Finding the pressure that gives Si4GeSnC4 (P3m1) the wanted density

Using r2SCAN+rVV10 in VASP, we look for the pressure at which Si4GeSnC4 (P3m1) reaches a density of 4.41 g/cm³, allowing 0.01 g/cm³ either way. Only a fixed set of settings is available for runs, namely 0, 2, 4 and 6 GPa.

At 6 GPa, the first calculation gives 4.67 g/cm³. So far the result is too high. The physics helps here: pressure raises the density. Following that, we go to 4 GPa, which gives 4.61 g/cm³. The step helped but did not get us there, so we push on to 0 GPa, which gives 4.41 g/cm³. That lands within the tolerance, so we are done after three runs.